The mean nearest-neighbour distance was to come to 2.17 Å, within 0.04 Å, for one of 10 crystals of three elements. The candidates were calculated singly with PBEsol in VASP 6.6.1. Each candidate's mean atomic mass, known beforehand, is given in the table below.

\begin{tabular}{lr}
\hline
candidate & mean atomic mass (u) \\
\hline
Cd3PbTe4 (Pm-3m) & 131.9 \\
FeCoB2 (Imma) & 34.1 \\
AlRu2W (Heusler) & 103.2 \\
Zr3SnO8 (Amm2) & 43.4 \\
Zn7Se2S5 (R3m) & 55.4 \\
HfMo2N3 (P-3m1) & 68.7 \\
Ba2SO (P4/mmm) & 80.7 \\
Al2NiCu2 (R3m) & 47.9 \\
Al5InSb6 (P3m1) & 81.7 \\
Pb8Se5S3 (Pmm2) & 134.3 \\
\hline
\end{tabular}

The choice was guided by earlier results for crystals of three elements, in which a higher mean atomic mass mostly went with a larger mean nearest-neighbour distance.

1. The calculation for Pb8Se5S3, taken first, gave 2.99 Å.
2. Since the value exceeded the target, HfMo2N3, with its lower mean atomic mass of 68.7 u, was taken next, giving 2.16 Å.

This one fell within the tolerance and was taken as the result of the search for 2.17 Å.